For In2O3 (R-3c), I look for the strain along [11-20] under uniaxial stress at which the minimum direct gap comes to 1.130 eV, within 0.004 eV, using PBEsol in GPAW. I can run the calculations at 0, +0.75, +1.5 and +2.25 % and at no other settings.

The first result, at 0 %, is 1.153 eV. The first run was made at an extreme of the available settings, and the value obtained was too high. Only the settings on one side therefore remain, and +0.75 % is taken next. It gives 1.128 eV. That result is close enough to 1.130 eV, and the search ends after two runs.